## Target longitudinal speed of sound search across crystals of space group P-3m1

We go through 10 crystals of space group P-3m1 one at a time, computing the longitudinal speed of sound with SevenNet-l3i5+D3(BJ) in SevenNet, until one lands within 0.1 km/s of 4.0 km/s. The mean atomic mass is already known for every candidate:

```
candidate,mean atomic mass (u)
AlInCu2O4,42
AlGaIn2O6,42
CeCuSiH,58
CeCuSnH,81
CaMg2As2,48
YGa2InO6,44
CeCuGeH,69
Mg3Sb2,63
Ba3HfSn2O9,65
YScAl2O6,28
```

Earlier results for crystals of space group P-3m1 show that those with a higher mean atomic mass mostly have a lower longitudinal speed of sound. This guides the choice of candidates.

YGa2InO6 goes first, with a longitudinal speed of sound of 6.6 km/s. The result lies above the target. Next is CeCuGeH, whose mean atomic mass is higher (69 u), and it yields 4.7 km/s. Linear estimate: a mean atomic mass of about 78 u. Nearest remaining candidate: CeCuSnH (81 u). Result: 4.1 km/s. The result meets the target of 4.0 km/s, so this crystal is the answer.